Target: an effective electron mass of 0.64 mₑ, within 0.02 mₑ, among 12 crystals that contain caesium. Each candidate is calculated separately with mBJ in VASP 6.6.1. The calculations used structures previously relaxed with r2SCAN.

Values of the band gap from earlier calculations are given for each candidate in the table below.

\begin{tabular}{lrr}
\hline
candidate & structure & band gap (eV) \\
\hline
CsHgF3 & cubic perovskite & 2.859 \\
CsLiZnF4 & P4/mmm & 6.782 \\
Cs2TeCl6 & Fm-3m & 3.234 \\
Cs2Te3 & Cmc2\_1 & 0.951 \\
CsZnAs3O6 & R3 & 4.399 \\
Cs3Bi & Fm-3m & 1.101 \\
CsLuTi2O6 & Amm2 & 3.298 \\
Cs2Se3 & Cmc2\_1 & 1.553 \\
CsSrCl3 & cubic perovskite & 7.345 \\
Cs2NaAlF6 & Fm-3m & 10.342 \\
Cs3As & Fm-3m & 1.413 \\
CsAlSiO4 & P6\_3 & 7.160 \\
\hline
\end{tabular}

In earlier results for crystals that contain caesium, band gap and effective electron mass mostly rise together, with a larger band gap corresponding to a larger effective electron mass. Candidates are chosen accordingly.

Cs2NaAlF6 is taken first. Result: 0.77 mₑ. The result is too high. CsSrCl3, with a smaller band gap of 7.345 eV, follows and gives 0.79 mₑ. Contrary to the rule, CsSrCl3 lies further from the target than the previous candidate, so the band gap does not determine the result alone. Since the result exceeds the target, the search turns to CsLiZnF4, whose band gap is smaller, at 6.782 eV. Its result is 0.66 mₑ. This crystal satisfies the tolerance for the target value 0.64 mₑ, which ends the search after three runs.